## The formation energy of crystals that contain lanthanum: a search for a target value

We seek, among 11 crystals that contain lanthanum, a crystal with a formation energy of -3.1380 eV/atom. A deviation of 0.1000 eV/atom is accepted. Each candidate is calculated separately with r2SCAN, using GPAW 26.7.0. For every candidate, the mean atomic mass is already known. The table lists it.

\begin{tabular}{lr}
\hline
candidate & mean atomic mass (u) \\
\hline
LaGa3Te4 (I422) & 107.31 \\
LaNb2AlO8 (Cm) & 39.97 \\
LaLuAl2O6 (P-3m1) & 46.38 \\
NaLaSn2O6 (P4/mmm) & 49.53 \\
La2AlRuO6 (P4/mmm) & 50.19 \\
La2AlFeO6 (P4/mmm) & 45.66 \\
La3TiBi2O9 (Cmmm) & 68.44 \\
LaAl2Bi5O12 (Cm) & 71.49 \\
LaPb2Bi (P4/mmm) & 190.57 \\
La2Zn6Ge2Sn (Amm2) & 84.92 \\
LaGaBi2Br3 (P4/mmm) & 123.76 \\
\hline
\end{tabular}

For crystals that contain lanthanum, earlier results indicate that the mean atomic mass and the formation energy tend to rise together. This informs which candidate to try.

1. A first calculation, for LaAl2Bi5O12, gives a formation energy of -2.0280 eV/atom.
2. The result lies above the target. We therefore turn to a crystal with a lower mean atomic mass: LaNb2AlO8, at 39.97 u. Its value is -3.0476 eV/atom.

This is the crystal we were looking for.